Problem: find the biaxial strain in the (001) plane for which the mean nearest-neighbour distance of Ta3WC4 (C2/m) is 2.156 Å, within 0.002 Å. Method: calculations with PET-OMAD-S, carried out in UPET. Calculations can only be carried out at the following settings: -3, -1.5, 0, +1.5 and +3 %.

The first run, at 0 %, gives 2.189 Å. The value so far is too high. Since stretching a crystal usually moves its atoms apart, the next setting to try is -3 %, which gives 2.157 Å. The search is therefore complete after two runs, with the result within the tolerance.